# Search among crystals of space group Pmm2 that contain silicon for a target formation energy

This report covers a search among 15 crystals of space group Pmm2 that contain silicon for a formation energy of −0.586 eV/atom within 0.060 eV/atom. Each candidate is calculated separately with PBEsol in VASP. Earlier calculations give the following values of volume per atom for the candidates.

| candidate | volume per atom (Å³) |
|---|---|
| ZrTi2VSi8 | 14.236 |
| TaW3Si3Ge | 14.968 |
| Si11Ge | 20.263 |
| Sr2Cu2SiGe | 22.372 |
| SiPbC2 | 15.208 |
| ZrHfTa2Si4 | 16.529 |
| ZrTi2TaSi8 | 14.682 |
| ZrSi5Ge6 | 22.419 |
| Si2Sn3Pb3 | 32.885 |
| SiGe2Pb | 25.985 |
| TiTa2MoSi4 | 15.092 |
| SiSn2Pb | 32.130 |
| Ti2Ta2Si3Ge | 15.295 |
| HfTi2SiO8 | 11.355 |
| Y3SiGeF | 22.854 |

Among crystals of space group Pmm2 that contain silicon, a larger volume per atom has mostly gone with a higher formation energy in earlier results, and the search uses this to choose the next candidate.

First candidate: HfTi2SiO8. Calculated formation energy: −3.115 eV/atom. Below target. The next candidate, SiSn2Pb, has a larger volume per atom of 32.130 Å³ and returns 0.229 eV/atom. Fitting a straight line to the last two results gives a volume per atom near 27.067 Å³. SiGe2Pb, with 25.985 Å³, is closest among those left and returns 0.245 eV/atom. The result for SiGe2Pb moved away from the target, against the rule of thumb. Volume per atom is therefore not the only factor. The search continues. Since the result is above target, Si11Ge is chosen for its smaller volume per atom of 20.263 Å³. It gives 0.006 eV/atom. Above target. The next candidate, Ti2Ta2Si3Ge, has a smaller volume per atom of 15.295 Å³ and returns −0.428 eV/atom. The last two results, joined by a straight line, point to a volume per atom of roughly 13.486 Å³. Next: ZrTi2VSi8 (14.236 Å³), result −0.607 eV/atom. This is the crystal that was looked for, and the search ends.